**Screening crystals that contain boron by band gap**

The question was which of 12 crystals that contain boron has a band gap of 6.29 eV, to within 0.20 eV. I calculated the band gap for one candidate at a time with HSE03 in VASP 6.6.1. The crystal structures themselves come from an earlier relaxation with PBE.

Here are the candidates with their mean atomic mass, which we already know:

```
candidate      structure  mean atomic mass (u)
B2SbN              P-4m2                 39.35
Al3GaB2As5P           Cm                 48.16
InBN2               P3m1                 38.41
Al3GaB2As6            Cm                 51.82
AlB5N6              P31m                 13.76
AlBN2               P3m1                 16.45
AlB3Sb2P2           Amm2                 45.61
InBAs2              P3m1                 68.87
Al3GaB2AsP5           Cm                 33.51
BSb          zinc blende                 66.28
Al3GaB2P6             Cm                 29.84
B4Sb3P             P-43m                 54.94
```

Among crystals that contain boron, a higher mean atomic mass usually goes with a smaller band gap, at least in earlier results. That steered which candidates I picked.

First up was Al3GaB2As5P, at 0.75 eV.

Being below the target, this pointed towards a lower mean atomic mass, so I took AlB5N6 next, with a mean atomic mass of 13.76 u, and got 6.24 eV.

So this is the crystal in question, and the search ended after two runs.